# Searching crystals of four elements for a target band gap

Which of 12 crystals of four elements has a band gap of 0.694 eV, within 0.100 eV? The band gap is calculated with revTPSS in VASP 6.6.1 for one candidate at a time. Earlier calculations provide the formation energy for every candidate, as collected in the following table.

| candidate | structure | formation energy (eV/atom) |
|---|---|---|
| CdPbTeSe | R3m | -0.42 |
| GeSnTeS | R3m | -0.27 |
| Ge4TeSe2S | P4/mmm | -0.18 |
| LaScAl2O6 | I-42m | -3.27 |
| Li2NbVO6 | Fm-3m | -2.13 |
| Ca2NbAlO6 | Fm-3m | -2.94 |
| BaZr2PbO6 | Amm2 | -2.93 |
| K2CdSe2O6 | R-3m | -1.26 |
| Sr2ZnTeO6 | Fm-3m | -2.06 |
| YScB2S6 | R-3 | -1.16 |
| YAl2InN4 | Cmmm | -0.70 |
| Al3GaB2As6 | P31m | -0.14 |

Since earlier results for crystals of four elements show a higher formation energy mostly going with a smaller band gap, the candidates are chosen accordingly.

The first candidate is Sr2ZnTeO6, and its band gap comes out as 1.386 eV. Next, because the value is too high, comes K2CdSe2O6, whose formation energy of -1.26 eV/atom is higher. Its result is 3.976 eV. The result for K2CdSe2O6 went the wrong way, which shows that the formation energy is not the only thing that counts. The search continues from here. Since the result is too high, the next candidate has a higher formation energy. This is Al3GaB2As6, at -0.14 eV/atom, and it gives 0.663 eV. After three runs, Al3GaB2As6 gives 0.663 eV and meets the target.